For TiFe (CsCl type), the question is which pressure gives a Fermi velocity of 4.49 ×10⁵ m/s, with a tolerance of 0.01 ×10⁵ m/s. The runs use PBE in Quantum ESPRESSO 7.5. Calculations are available only at 0, 2, 4 and 8 GPa.

The calculation at 0 GPa, the first in the series, gives 4.20 ×10⁵ m/s. The search began at the end of the range of settings, where the result came out too low. This leaves settings on one side only. With 4 GPa the calculation gives 4.35 ×10⁵ m/s. The last two runs, joined by a straight line, point to about 7.7 GPa. The nearest setting on offer is 8 GPa. It gives 4.48 ×10⁵ m/s. This meets the target of 4.49 ×10⁵ m/s within the tolerance, which ends the search.

For reference, the runs are summarized below in the order in which they were performed.

```
pressure (GPa)  mean Fermi velocity (×10⁵ m/s)
0                                         4.20
4                                         4.35
8                                         4.48
```